The target is a mean nearest-neighbour distance of 2.4211 Å for MnFe2 (C2/m), to within 0.0010 Å. The setting varied is strain along [001] under uniaxial stress, and each run uses PBEsol in GPAW 26.7.0. Of all possible settings, only -2.4, -1.2, 0, +1.2 and +2.4 % are covered by calculations.

Starting at 0 % yields 2.4281 Å. The value so far is too high. Since stretching a crystal usually moves its atoms apart, the next setting is -1.2 %, on the side this points to. It gives 2.4208 Å.

That result meets the target of 2.4211 Å within the tolerance, so no further runs are needed. By interpolation, the setting for exactly 2.4211 Å is about -1.15 %.